Finding the biaxial strain in the (001) plane that gives CoAs (Pnma) a chosen net spin moment per atom

At which biaxial strain in the (001) plane does the net spin moment per atom of CoAs (Pnma) reach 0.097 μB, within 0.004 μB? Calculations with PW91 in SIESTA 5.4.2 answer this. Before these calculations, the structures were relaxed with PBE. For this question the available settings are -3, -1.5, 0, +1.5 and +3 %. No other values can be computed.

The search starts at 0 %, with a result of 0.125 μB. With the result too high and only one point so far, a second run at -1.5 % is needed. It yields 0.142 μB. Following a straight line through the last two runs, the target lies near +2.5 %. The next run uses +3 %, the nearest setting, and gives 0.063 μB. The last two results, joined by a straight line, reach the target at about +1.1 %. A run at +1.5 %, the nearest setting, gives 0.098 μB. Since this falls within the tolerance, the search is complete after four runs.